Our goal is a surface energy of 0.955 J/m², within 0.030 J/m², among 13 films with (110) faces. We compute the surface energy of one candidate after another with Stillinger-Weber in LAMMPS. The table lists the mean nearest-neighbour distance of every candidate, taken from earlier calculations.

| candidate | crystal structure | film | mean nearest-neighbour distance (Å) |
|---|---|---|---|
| CdZnS2(110) | I-42d | 7.9 Å | 2.40 |
| HgS(110) | zinc blende | 12.5 Å | 2.54 |
| GaN(110) | zinc blende | 4.8 Å | 1.95 |
| Zn2CdS3(110) | Cmc2_1 | 5.8 Å | 2.38 |
| ZnS(110) | zinc blende | 15.2 Å | 2.34 |
| Cd3SeS2(110) | Cmc2_1 | 18.8 Å | 2.54 |
| HgSe(110) | zinc blende | 10.9 Å | 2.63 |
| CdTe(110) | zinc blende | 6.8 Å | 2.82 |
| ZnTe(110) | zinc blende | 17.5 Å | 2.64 |
| CdSe(110) | zinc blende | 10.8 Å | 2.62 |
| CdS(110) | zinc blende | 12.4 Å | 2.53 |
| ZnSe(110) | zinc blende | 18.3 Å | 2.45 |
| HgZnTe2(110) | I-42d | 6.7 Å | 2.68 |

The choice follows a trend seen in earlier results for films with (110) faces. Those with a larger mean nearest-neighbour distance mostly have a lower surface energy.

1. We start with ZnTe(110), whose surface energy comes out at 0.720 J/m².
2. The value is too low. Next comes Cd3SeS2(110), whose mean nearest-neighbour distance of 2.54 Å is smaller, and it gives 0.856 J/m².
3. A linear estimate from the last two results points to a mean nearest-neighbour distance of about 2.47 Å. We take ZnSe(110), at 2.45 Å the closest remaining candidate, and obtain 0.950 J/m².

This is the crystal we are looking for, so the search stops here.